### Screening of crystals of space group Cm with respect to band gap

The aim was to find which of 14 crystals of space group Cm has a band gap of 1.631 eV to within 0.060 eV. Candidates were calculated one after another with GPAW 26.7.0 at the HSE06@PBE level. All calculations were performed on geometries previously relaxed with PBE+D3(BJ).

The mean atomic mass of each candidate, which is already known, is listed in the following table.

| candidate | mean atomic mass (u) |
|---|---|
| Hf4Se5S3 | 100.4 |
| In2TeSe | 109.1 |
| BiSbCl | 122.1 |
| WMoO4 | 57.3 |
| BiPN2Cl4 | 51.2 |
| Ga6TeSe3S2 | 70.6 |
| Al4Ga2Tl6Se9S3 | 95.0 |
| GaIn2Se3 | 89.4 |
| GaInSeS | 73.9 |
| CdSnS2 | 73.8 |
| AsPN2Cl4 | 34.5 |
| Ga3In3TeSe5 | 89.7 |
| Ga2In2TeS3 | 74.1 |
| Bi2Sb2Te2SeS3 | 109.2 |

For crystals of space group Cm, earlier results indicate that the band gap is mostly smaller when the mean atomic mass is higher. This relation was applied in selecting the candidates.

The first candidate was CdSnS2, for which a band gap of 0.727 eV was obtained. A crystal with a lower mean atomic mass was required, since the result was too low. For BiPN2Cl4, with 51.2 u, the calculation yielded 2.144 eV. According to a linear estimate, the target corresponded to a mean atomic mass of about 59.4 u. The next candidate was WMoO4 (57.3 u), which gave 1.589 eV. This crystal is therefore the one that was sought, and the search was ended.